We have 10 crystals that contain sodium. We want one with a formation energy of -2.6345 eV/atom, give or take 0.0900 eV/atom. Each candidate is calculated in turn, using PBE in Quantum ESPRESSO 7.5. Before we start, here is the volume per atom of each candidate, taken from earlier calculations.

```
candidate            volume per atom (Å³)
Na6CuAgO4 (R-3)                     15.92
NaAl2P (P6_222)                     21.30
Na6SiTe (P-6m2)                     29.38
Na2Pb6BiSbO12 (R-3)                 16.25
NaBiF4 (R-3m)                       15.76
NaLuVO4 (I4mm)                      11.38
CsNa3F4 (Pm-3m)                     18.88
KNaAu2 (P4/mmm)                     26.74
NaAg4Br5 (C2/m)                     25.41
CsRbNa4B2O6 (Pmm2)                  14.73
```

For crystals that contain sodium, past results show a trend. When the volume per atom is larger, the formation energy is mostly higher as well. We let this guide the search. Our first calculation is for KNaAu2. It gives -0.2460 eV/atom. Since the value exceeds the target, the next candidate should have a smaller volume per atom. This is CsRbNa4B2O6, at 14.73 Å³, which yields -1.9461 eV/atom. Above the target, so the next candidate should have a smaller volume per atom. NaLuVO4, at 11.38 Å³, gives -2.5859 eV/atom. So this is the crystal that matches the target of -2.6345 eV/atom. The search ends.